## Finding the share of Ir replaced by Rh that gives Ir (fcc) the wanted longitudinal speed of sound

Here we search for the share of Ir replaced by Rh at which the longitudinal speed of sound of Ir (fcc) equals 6.5 km/s to within 0.1 km/s, using PBEsol in Quantum ESPRESSO. The settings we can compute are limited to 0, 25, 50, 75 and 100 %.

To begin with, we calculate at 75 % and get 6.2 km/s. The value is too low. With a single run we cannot yet tell the direction, so the next run is at 50 %, which gives 5.9 km/s. A linear estimate based on the last two runs gives about 100 %. The closest available choice is 100 %, which yields 6.5 km/s. This is close enough to the target of 6.5 km/s, and the search ends after three runs.